This search runs through 10 crystals of space group Cm that contain selenium, one calculation at a time, until one has a maximum zone-centre phonon frequency without LO shift of 342 cm⁻¹, within 4 cm⁻¹. All calculations use PET-MAD-S 1.6 in UPET. The following table shows the mean atomic mass of each candidate, a property available before the search begins.

| candidate | mean atomic mass (u) |
|---|---|
| VGaSb4Se10 | 87.34 |
| Bi2Sb2Te3Se3 | 128.12 |
| Hg2SeS | 128.05 |
| Zr2Hf2SeS7 | 70.23 |
| ZnAu2SnSe3S | 105.88 |
| Zn10TeSe8S | 72.26 |
| Hg10TeSe8S | 139.87 |
| Ta3VSe10 | 98.82 |
| Mg6Te5Se | 71.90 |
| Cd10TeSe8S | 95.78 |

Earlier results for crystals of space group Cm that contain selenium show that those with a higher mean atomic mass mostly have a lower maximum zone-centre phonon frequency without LO shift. This trend guides the choice among the candidates.

We start with Hg2SeS. Its maximum zone-centre phonon frequency without LO shift is 255 cm⁻¹.

Since the value falls short, the search moves to VGaSb4Se10, whose mean atomic mass of 87.34 u is lower. It gives 343 cm⁻¹.

That result lies within the tolerance, which makes this crystal the one being sought. The search ends after two runs.